This section looks for the strain along [100] under uniaxial stress that brings the volume per atom of Ca3CdO4 (Cmmm) to 13.313 Å³ within 0.005 Å³. Each run is a PET-OMAD-S calculation in UPET. The available settings are -1.5, -1, -0.5 and 0 %. Nothing in between can be computed.

The first setting is 0 %, which gives 13.342 Å³.

A value that is too high has to be corrected, and because stretching a crystal usually gives it more volume, the correction means going to -0.5 %. That run gives 13.310 Å³. This value is close enough to the target, and we stop after two runs.